## Screening crystals of four elements for a target formation energy

Target: a formation energy of -2.2065 eV/atom within 0.0900 eV/atom, among 11 crystals of four elements. Each candidate is calculated in turn with PBEsol in GPAW 26.7.0.

Earlier calculations give the mean nearest-neighbour distance of each candidate:

```
candidate	mean nearest-neighbour distance (Å)
K2Na3CuSb2 (R3m)	2.973
Ni3Pd2RuSi3 (Amm2)	2.324
Ba2GeSnO6 (P4/mmm)	2.131
GaAgHg2S4 (Pmn2_1)	2.391
CoCuAgSn (F-43m)	2.672
KNa2VF6 (Fm-3m)	2.208
CoNiPdPt (Pmmm)	2.602
NaLi3Ga4S8 (P-4)	2.350
KCrAs2S7 (C2)	2.306
Ta4NbMoC6 (Cm)	2.195
NaSr2SiI (P4mm)	3.018
```

Previous results for crystals of four elements mostly pair a larger mean nearest-neighbour distance with a higher formation energy, and candidates are chosen accordingly. The first candidate, CoNiPdPt, gives -0.0034 eV/atom. The result is too high, which points to a smaller mean nearest-neighbour distance. The next candidate is therefore Ba2GeSnO6, with a mean nearest-neighbour distance of 2.131 Å, and it gives -2.2510 eV/atom. Close enough to -2.2065 eV/atom, so this is the crystal sought.